# The strain along [100] under uniaxial stress required for a chosen density in WMoSi4 (P2)

The problem is to find the strain along [100] under uniaxial stress at which the density of WMoSi4 (P2) reaches 8.046 g/cm³, within 0.010 g/cm³. Calculations with PET-OMat-S+D3(BJ) in UPET 0.3.1 are used to answer it. Runs may be carried out at 0, +1.5, +3 and +4.5 %, and at no other settings.

We begin at +3 %, which yields 8.126 g/cm³.

We know from physics that stretching a crystal usually lowers its density. With the present value too high, the appropriate next setting is +4.5 %, and the calculation there gives 8.053 g/cm³. This agrees with the target within the tolerance, and the search concludes.